Goal: find the biaxial strain in the (0001) plane at which BP (wurtzite) has a minimum direct gap of 3.58 eV (±0.01 eV). All runs used G0W0@PBE in VASP. The crystal structures used here were relaxed with r2SCAN first. Runs are only available at -0.5, 0, +0.5 and +1 %.

At +1 % the result is 3.55 eV. 0 % comes next, because the first run sat at the limit of the settings and fell short, leaving only one side. It gives 3.61 eV. A straight line through the last two runs reaches the target at about +0.50 %. The nearest available setting is +0.5 %, which gives 3.58 eV. That meets the target of 3.58 eV within the tolerance, so no further runs are needed.

Full list of runs, in the order in which they were done:

| strain (%) | minimum direct gap (eV) |
|---|---|
| 1 | 3.55 |
| 0 | 3.61 |
| 0.5 | 3.58 |